### Finding a wanted volume per atom among crystals of space group P6_3mc

The search covers 12 crystals of space group P6_3mc. The goal is a volume per atom of 20.8 Å³ within 0.5 Å³, calculated for each candidate in turn with PET-OMat-S+D3(BJ) in UPET 0.3.1.

You start from the known mean atomic masses of the candidates, listed below.

```
candidate   mean atomic mass (u)
InSe                          97
GaInTe2                      110
Zn2SeS                        60
BiTeI                        154
GeSiC2                        31
MoTeSe                       101
Hg3AsSe3SI                   119
MgS                           28
Ga3As2P                       65
HgSe                         140
HfS2                          81
ZnS                           49
```

For crystals of space group P6_3mc, previous calculations show that mean atomic mass and volume per atom mostly rise together. A higher mean atomic mass thus points to a larger volume per atom, and we choose accordingly. The first candidate is GaInTe2, and its volume per atom comes out as 32.5 Å³. Since the value exceeds the target, ZnS comes next, with a lower mean atomic mass of 49 u. It gives 19.5 Å³. A straight line through the last two results puts the target at a mean atomic mass of about 55 u. Of the candidates left, Zn2SeS comes nearest with 60 u, and it gives 21.0 Å³. The value is close enough to 20.8 Å³, so this crystal is the answer.